## Screening crystals that contain mercury for a crystal with a given formation energy

Among 11 crystals that contain mercury, we look for one with a formation energy of -0.568 eV/atom, to within 0.020 eV/atom. Calculations use LDA in CP2K, one candidate per run. The table below lists the mean nearest-neighbour distance for each candidate, taken from earlier calculations.

```
candidate	structure	mean nearest-neighbour distance (Å)
Hg4TeSeS2	P3m1	2.574
Hg2AsI	R3m	2.656
Cu2HgPbTe4	I-42m	2.616
HgSnSe2	P-4m2	2.704
ZnHgSeS	Pmm2	2.401
HgSnTeSe	P4/mmm	2.932
Cd3HgS4	P-4m2	2.513
Rb2HgF4	I4/mmm	2.342
HgSnS2	P-4m2	2.592
Zn2CdHgSe2S2	Pm	2.398
Zn2HgSeS2	P3m1	2.366
```

Earlier results for crystals that contain mercury point to a trend. A larger mean nearest-neighbour distance mostly comes with a higher formation energy, so we pick candidates accordingly.

First up is ZnHgSeS, which gives -0.503 eV/atom.

The last value is too high. A smaller mean nearest-neighbour distance points to Zn2CdHgSe2S2, at 2.398 Å, which gives -0.577 eV/atom.

The value is within the tolerance, so the search ends with this crystal after two runs.